**Cu6RhIr (P-6m2): finding the pressure that gives a target lattice parameter c**

The question addressed by these PBE calculations in VASP is at which pressure the lattice parameter c of Cu6RhIr (P-6m2) equals 4.17 Å, within a tolerance of 0.01 Å. Runs can be performed at 0, 4, 8 and 12 GPa, and at no settings in between.

A first calculation at 4 GPa returns 4.22 Å. At this point the result is too high. It is known that pressure usually shortens the lattice parameters. This points the search toward 8 GPa, where the value is 4.19 Å. A straight line through the last two runs reaches the target at about 10.7 GPa. The nearest available setting is 12 GPa, which gives 4.16 Å. Since this falls within the tolerance, the search is finished.